Here we search 14 crystals that contain aluminium for one with a Young's modulus of 115 GPa, accepting a deviation of 6 GPa. The calculations, made one candidate at a time, use MACE-MPA-0 in MACE.

The table below lists the formation energy of each candidate, as known from earlier calculations.

| candidate | formation energy (eV/atom) |
|---|---|
| MgAlGa3CdS8 (R3m) | -0.783 |
| AlInBiAs (P3m1) | -0.048 |
| Al4CoCu2Ir (Cmm2) | -0.525 |
| Al4Ni2RhIr (Pmm2) | -0.830 |
| Al4Ga2As5P (Cm) | -0.456 |
| Al2B2Sb3P (Fmm2) | 0.112 |
| Al4GaP5 (Imm2) | -0.591 |
| AlGa7Sb2P6 (Pm) | -0.329 |
| Al6NiAg3 (P-3m1) | -0.101 |
| Zr3Al3NiCu2 (P-62m) | -0.528 |
| Li2AlAuAs2 (R3m) | -0.436 |
| AlGaSbP (P222_1) | -0.290 |
| Al3Ni2Cu (Cmmm) | -0.509 |
| AlGa4InAs6 (P3m1) | -0.339 |

To choose among the candidates, we can draw on earlier results for crystals that contain aluminium. In these, crystals with a higher formation energy mostly have a lower Young's modulus. To begin with, we calculate Al4Ni2RhIr and find a Young's modulus of 208 GPa. We are above the target, so we look for a higher formation energy. The choice falls on Li2AlAuAs2, with -0.436 eV/atom, which gives 56 GPa. A straight line through the last two results places the target at a formation energy of about -0.589 eV/atom. Of the remaining candidates, Al4GaP5 comes nearest, with -0.591 eV/atom, and it gives 113 GPa. This crystal meets the target within the tolerance, which concludes the search.